Sifting through crystals that contain antimony in pursuit of a given transverse speed of sound

Here the search runs over 14 crystals that contain antimony: the aim is a transverse speed of sound of 2.49 km/s, within 0.05 km/s, and each candidate is calculated on its own with PBE in the unnamed plane-wave code. Here are the candidates alongside their volume per atom, as found in earlier calculations.

| candidate | structure | volume per atom (Å³) |
|---|---|---|
| InBSbP | R3m | 22.3 |
| Y4BiSb3 | Pm-3m | 30.3 |
| YSb | rock salt | 29.8 |
| Al3GaIn2Sb6 | P3m1 | 32.2 |
| In3Sb2As | I-4m2 | 34.1 |
| GaIn3Sb2As2 | Fmm2 | 31.3 |
| AlGa3SbAs2P | Cm | 24.4 |
| Nb6BiSb | Pm-3 | 19.0 |
| TaRuSb | half-Heusler | 19.7 |
| Al3In3SbAs2P3 | Pm | 25.7 |
| In2BSb2P | P3m1 | 26.8 |
| Ti4Co4Sb3As | P-43m | 16.5 |
| K2TaSbO6 | P4/mmm | 13.0 |
| Al6Sb3As2P | Cm | 26.2 |

The choice is guided by what earlier results show for crystals that contain antimony: those with a larger volume per atom mostly have a lower transverse speed of sound.

For Al3GaIn2Sb6, the first crystal calculated, the transverse speed of sound is 2.24 km/s.

That is too low, so the next candidate should have a smaller volume per atom: YSb, with 29.8 Å³. It gives 2.48 km/s.

With that result, the search has found its crystal, after two runs.